We seek the biaxial strain in the (0001) plane for which the Fermi velocity of PdTe2 (CdI2 type) equals 6.92 ×10⁵ m/s within 0.02 ×10⁵ m/s. The calculations are done with PBEsol using VASP. The set of possible settings was limited to -3, -2, -1 and 0 %.

At 0 %, the calculation yields 6.69 ×10⁵ m/s. Since the first setting lies at one end of the range, a result that is too low leaves only one side open. The search moves to -1 %. This run gives 6.81 ×10⁵ m/s.

By a linear estimate, the target lies at roughly -1.9 %. The run is made at -2 %, the nearest available setting. It returns 6.92 ×10⁵ m/s. This is close enough to the target value of 6.92 ×10⁵ m/s. The search therefore ends.